At which biaxial strain in the (001) plane does Al6Cu3IrRu4 (Amm2) reach a mean nearest-neighbour distance of 2.537 Å, within 0.001 Å? We answer that by running PET-MAD-S 1.6 calculations in UPET 0.3.1. The runs are limited to 0, +0.5, +1 and +1.5 %, with nothing in between.

Starting at 0 %, we get 2.527 Å. We know that stretching a crystal usually moves its atoms apart. With the current value too low, the sensible next step is +1 %, and that gives 2.534 Å.

The linear estimate from the last two runs puts the target at about +1.43 %. At +1.5 %, the nearest option, we get 2.537 Å. That's within the tolerance of the target, so we can stop here.